Single layers with a desired ionisation energy

LAK calculations in VASP 6.6.1, one candidate at a time, are used to find which of 12 single layers reaches an ionisation energy of 6.008 eV within 0.090 eV. The underlying crystal structures were obtained by relaxation with PBE+D3(BJ).

Each candidate's band gap, taken from earlier calculations, is listed in the table.

| candidate | band gap (eV) |
|---|---|
| WSe2 | 1.838 |
| InS | 2.603 |
| PbI2 | 3.157 |
| Sb2Te3 | 0.931 |
| SnS2 | 2.255 |
| PtS2 | 2.215 |
| CdCl2 | 4.911 |
| BiSb3Te6 | 0.996 |
| HfSeS | 1.267 |
| ZrSn3Se8 | 0.735 |
| GeSn2Se6 | 0.967 |
| ZrHfSe2S2 | 1.115 |

Earlier results for single layers show that a larger band gap mostly goes with a higher ionisation energy, which guides the choice. The first candidate, CdCl2, gives 8.504 eV. Too high. A smaller band gap is needed, so WSe2 (band gap 1.838 eV) is calculated, giving 5.194 eV. Linear estimation suggests a band gap of about 2.594 eV. Among those left, InS (2.603 eV) is closest, with a result of 6.795 eV. A straight line through the last two results puts the target at a band gap of about 2.227 eV. Of the remaining candidates, PtS2 (2.215 eV) comes nearest and gives 6.756 eV. The search ends without a match. The results so far and the guiding rule place the wanted band gap between 1.838 eV and 2.215 eV, but no untried candidate falls in this interval. The closest result is that of PtS2, at 6.756 eV.